The target is a lattice parameter a of 3.68 Å for Sn2TeSe2S (P3m1), to within 0.01 Å. Runs with PBE+D3(BJ) in VASP 6.6.1 at different values of the pressure are used to locate it. We were able to run the calculations at 0, 2, 4 and 6 GPa, and at no other settings.

We begin at 0 GPa, which yields 3.82 Å. With the value too high, the choice of the next setting follows from the fact that pressure usually shortens the lattice parameters. Accordingly, 2 GPa is tried next, and it yields 3.77 Å. Drawing a straight line through the two most recent points gives roughly 5.6 GPa for the target. The closest setting we can use is 6 GPa, and it yields 3.68 Å. The search is therefore complete after three runs.